# Number of layers as a route to a target band gap in GaInSe2 (R3m)

Calculations with PBE+D3(BJ) in GPAW serve to find the number of layers that brings the band gap of GaInSe2 (R3m) to 1.681 eV, to within 0.050 eV. Calculations are available only at 1, 2, 3 and 4 layers, so the answer must be chosen from these settings.

Starting at 2 layers gives 1.060 eV. The value is too low so far, and the direction of change is not yet known, so 3 layers is tried next. The result is 0.782 eV. After the step in the wrong direction, the search reverses and continues at 1 layer with a result of 1.647 eV. With this result inside the tolerance, the search stops.